### Locating a desired Young's modulus among crystals of space group Cmcm

Which of 10 crystals of space group Cmcm has a Young's modulus of 45 GPa, within 8 GPa? Candidates were calculated one after another with PET-OMat-S in UPET. Earlier calculations provide the mean nearest-neighbour distance for every candidate, as given below.

| candidate | mean nearest-neighbour distance (Å) |
|---|---|
| Na9Pb4 | 3.26 |
| K4Bi3 | 3.43 |
| ZrSbH3 | 1.99 |
| BaCdSeO | 2.51 |
| Nb3GeN | 2.28 |
| FeNi6Pt | 2.50 |
| K4Sb3 | 3.31 |
| ScHf3N | 2.37 |
| YRe2GeC | 2.22 |
| K4As3 | 3.03 |

For crystals of space group Cmcm, earlier results indicate that the Young's modulus is mostly lower where the mean nearest-neighbour distance is larger. This served as a guide in the search. Starting with K4Sb3, we obtain a Young's modulus of 22 GPa. Next, Na9Pb4 was chosen for its smaller mean nearest-neighbour distance of 3.26 Å, since the previous value was too low. It yields 18 GPa. This step, to Na9Pb4, went against the rule of thumb, indicating that the mean nearest-neighbour distance alone does not decide. The search was continued. Next, K4As3 was chosen for its smaller mean nearest-neighbour distance of 3.03 Å, since the previous value was too low. It yields 26 GPa. From the last two results, a straight line meets the target at a mean nearest-neighbour distance of roughly 2.48 Å. Among those left, FeNi6Pt is nearest with 2.50 Å, and its result is 228 GPa. Being too high, the value calls for a larger mean nearest-neighbour distance. For BaCdSeO, with 2.51 Å, the result is 48 GPa. No other candidates were needed, because this crystal meets the target of 45 GPa within the tolerance.